Search among 9 single layers for one with an electron affinity of 2.124 eV, with a tolerance of 0.070 eV. The electron affinity of each candidate is calculated in turn, with HSE06 in VASP 6.6.1. No relaxation was part of these runs. The structures had already been relaxed with PBE+D3(BJ).

Previous calculations give these band gaps for the candidates.

| candidate | band gap (eV) |
|---|---|
| Bi2TeSe2 | 1.4 |
| GaInSeS | 2.3 |
| MgBr2 | 6.1 |
| CdCl2 | 5.4 |
| Hf3TiS8 | 1.5 |
| Al2SeS | 2.9 |
| ZrBrN | 2.6 |
| Hf2TiSnS8 | 1.3 |
| SnSe2 | 1.4 |

Among single layers, a larger band gap has mostly gone with a smaller electron affinity in earlier results, so the choice is made with that in mind.

1. SnSe2 is calculated first and gives 5.079 eV.
2. Too high. Next is MgBr2, which has a larger band gap (6.1 eV), giving 2.118 eV.

That matches the target within tolerance, and the search ends with this crystal.